At what biaxial strain in the (0001) plane does MgGeN2 (P3m1) reach a minimum direct gap of 1.608 eV, to within 0.040 eV? To find out, we run HSE06 calculations in VASP 6.6.1 at several settings. We started from structures that had been relaxed with PBEsol. The settings available for a run are -3, -1.5, 0, +1.5 and +3 %, and nothing in between.

The first run, at 0 %, gives 1.427 eV. Too low so far. A second run at +1.5 % will show which direction to take, and it gives 1.237 eV. A straight line through the last two runs reaches the target at about −1.4 %. The nearest available setting is −1.5 %, which gives 1.604 eV. That is close enough to 1.608 eV, and the search ends after three runs.

Here is the full list of runs described above, from first to last.

```
strain (%)  minimum direct gap (eV)
0                             1.427
1.5                           1.237
−1.5                          1.604
```